**Searching crystals that contain vanadium for a target elastic constant C44**

Among 13 crystals that contain vanadium, one with an elastic constant C44 of 165 GPa (tolerance 6 GPa) is wanted. Candidates are calculated singly with PET-OMat-S in UPET. For each candidate, the formation energy is already known from previous calculations:

```
candidate  structure  formation energy (eV/atom)
NbVN2       P6_3/mmc                      -1.036
V3Mo2N5         R-3m                      -0.699
ZrVC2         P4/mmm                      -0.500
HfVCN         P4/mmm                      -0.958
V6BiSb         P-6m2                       0.046
V3Al2WC2        P3m1                      -0.439
V2Ga3As3         R32                      -0.005
NbV2W        Heusler                       0.001
VPd2Pb       Heusler                      -0.014
SrVAs2        I4/mmm                      -0.682
VFe5Co4       P4/mmm                      -0.061
ZrV2H4        I4_1/a                      -0.344
VCo2       CdI2 type                       0.057
```

In earlier results for crystals that contain vanadium, the elastic constant C44 is mostly lower where the formation energy is higher. The search relies on this within these crystals. Starting with ZrV2H4, we obtain an elastic constant C44 of 62 GPa. That is too low, so a crystal with a lower formation energy comes next: HfVCN, with a formation energy of -0.958 eV/atom. It gives 163 GPa. With this result, the sought crystal is found and the search is complete.